Target: a mean nearest-neighbour distance of 1.8905 Å for TaAlO4 (Pbcn), give or take 0.0010 Å. The setting to find is the biaxial strain in the (010) plane. Calculations are done with PBEsol in VASP. The available settings are -1, -0.5, 0, +0.5 and +1 %. There are no runs at any other setting.

The first run is at -1 % and gives 1.8805 Å. We know that stretching a crystal usually moves its atoms apart. With the current value too low, that points to -0.5 %, and the run there gives 1.8856 Å. Draw a straight line through the last two points: it hits the target near -0.02 %. We take 0 %, the closest setting, and get 1.8908 Å. Inside the tolerance. The search finishes after three runs.